The aim is to find, among 12 crystals of space group I4/m, one with a volume per atom of 11.215 Å³, within 0.200 Å³. Candidates are calculated one by one with PBEsol in VASP.

Each candidate's mean atomic mass is available in advance, as listed here.

```
candidate  mean atomic mass (u)
Mg2ZrHfO6                 41.43
Ba2WPbO6                  76.17
In2Te5                   123.95
Zr9Pd11                   99.58
Ba2NbSnO6                 58.23
Ca2ZrHfO6                 44.59
Zr4HfN5                   61.34
Ca2ScAsO6                 29.60
RuGePb2O6                 68.41
Ba2ZrHfO6                 64.04
Ca2SnPbO6                 50.21
Sr2ZrHfO6                 54.09
```

Earlier results for crystals of space group I4/m show that those with a higher mean atomic mass mostly have a larger volume per atom. This guides the choice. Starting with RuGePb2O6 gives a volume per atom of 11.831 Å³. This is too high, so the next candidate has a lower mean atomic mass: Zr4HfN5, with 61.34 u. It gives 11.711 Å³. The straight line through the last two results reaches the target at a mean atomic mass of about 32.12 u, and Ca2ScAsO6 (29.60 u) is closest among those left. It gives 11.226 Å³. This is the crystal that was looked for, after three runs.